Our target is a mean nearest-neighbour distance of 1.9708 Å for Al3Ga3P2N4 (Cm), with a tolerance of 0.0010 Å. The quantity to vary is the biaxial strain in the (001) plane. Calculations are done with PET-MAD-S 1.6 in UPET. The allowed settings are -3.6, -2.4, -1.2 and 0 %, and no others.

Step 1: run at 0 %. The value is 1.9912 Å.

The value so far is too high. We know that stretching a crystal usually moves its atoms apart. This tells us which side to search. The next setting is −2.4 %, and it gives 1.9779 Å.

The linear estimate is −3.7 %. Of the available settings, −3.6 % is nearest. It yields 1.9708 Å.

The result agrees with the target 1.9708 Å within the tolerance. We stop after three runs.